Among 15 crystals of space group F-43m that contain oxygen, a crystal with a mean nearest-neighbour distance of 2.226 Å (tolerance 0.009 Å) was sought. Each candidate was calculated in turn with MACE-MPA-0 in MACE 0.3.16.

Known values of the mean atomic mass for the candidates are tabulated below.

\begin{tabular}{lr}
\hline
candidate & mean atomic mass (u) \\
\hline
BaSrScTaO6 & 55 \\
SrNbCrGeO6 & 40 \\
SrHfTiSnO6 & 53 \\
BaHfTiSnO6 & 58 \\
KLaZrRuO6 & 47 \\
SrNdTaZnO6 & 57 \\
KSrNbBiO6 & 52 \\
LaTiAlPbO6 & 52 \\
SrCaScReO6 & 45 \\
MgZnGa4O8 & 35 \\
BaSnSO6 & 43 \\
SrNbCrPbO6 & 54 \\
BaSrDySbO6 & 61 \\
SrNbCrSnO6 & 45 \\
KLaHfPbO6 & 66 \\
\hline
\end{tabular}

The candidates were ordered using a trend found in earlier results for crystals of space group F-43m that contain oxygen: those with a higher mean atomic mass mostly had a larger mean nearest-neighbour distance. A first calculation for KLaHfPbO6 returned 2.241 Å. Since the value exceeded the target, BaSrDySbO6 was chosen for its lower mean atomic mass of 61 u. The result was 2.224 Å. This crystal satisfied the criterion, and the search was closed.